This memo tracks a search on BiSb3Te2Se4 (single layer). The biaxial strain in its plane is varied until the band gap is 0.635 eV within 0.010 eV. All runs use PBE in PySCF 2.15.1. The run grid is fixed at -1.6, -0.8, 0, +0.8 and +1.6 %. Points between these settings cannot be run.

Start at -0.8 %. Result: 0.778 eV.

Too high, and one point cannot show the trend. Second run at -1.6 %: 0.840 eV.

The last two points, joined by a straight line, hit the target near +1.05 %. Next run: +0.8 %. Result: 0.681 eV.

A linear estimate puts the target near +1.49 %. The run at +1.6 %, the nearest available, gives 0.636 eV.

That meets the target of 0.635 eV within the tolerance. No further runs are needed.

The table gives every run described above, in order of execution.

| strain (%) | band gap (eV) |
|---|---|
| -0.8 | 0.778 |
| -1.6 | 0.840 |
| 0.8 | 0.681 |
| 1.6 | 0.636 |